We want to find the biaxial strain in the (001) plane at which CdHg5S6 (Pm) has a volume per atom of 26.2 Å³, give or take 0.1 Å³. To get there, we run PET-OMat-S in UPET 0.3.1. The runs are limited to -2.25, -1.5, -0.75 and 0 %, with nothing in between.

Our first run is at −0.75 %, and it comes out at 26.6 Å³. We know that stretching a crystal usually gives it more volume. With the current value too high, the sensible next step is −1.5 %, and that gives 26.4 Å³. From a straight line through the last two runs, the target should be around −2.25 %. We run at −2.25 %, the nearest available setting, and get 26.1 Å³. This result meets the target within the tolerance, and with three runs made, we're finished.